At which biaxial strain in the (0001) plane does the minimum direct gap of Ga4SeS3 (P3m1) reach 2.84 eV, within 0.03 eV? Calculations with G0W0@PBE in VASP answer this. The structures used here had first been relaxed with PBE+D3(BJ). Calculations are available only at the following settings: -2.4, -1.6, -0.8 and 0 %.

A first calculation at -0.8 % yields 2.65 eV. The value is below the target, but the direction is not yet known, so we try -2.4 %. This gives 3.07 eV. A straight line through the last two runs reaches the target at about -1.52 %. The nearest available setting is -1.6 %, which gives 2.86 eV. Here the result meets the tolerance, and the search ends.